### Finding the biaxial strain in the (0001) plane that gives HfTiTe2Se2 (P3m1) a chosen mean nearest-neighbour distance

The aim is to find the biaxial strain in the (0001) plane that brings the mean nearest-neighbour distance of HfTiTe2Se2 (P3m1) to 2.6653 Å, to within 0.0005 Å. Calculations use r2SCAN+D3(BJ) in VASP. Runs can only be done at -1.5, -1, -0.5 and 0 %.

The first run, at 0 %, gives 2.6762 Å. The value so far is too high. Since stretching a crystal usually moves its atoms apart, the next run uses -0.5 %, which gives 2.6724 Å. Linearly, the last two runs point to about -1.43 %. Running at -1.5 %, the nearest available, yields 2.6653 Å. This lies within the tolerance of the target, so the search ends after three runs.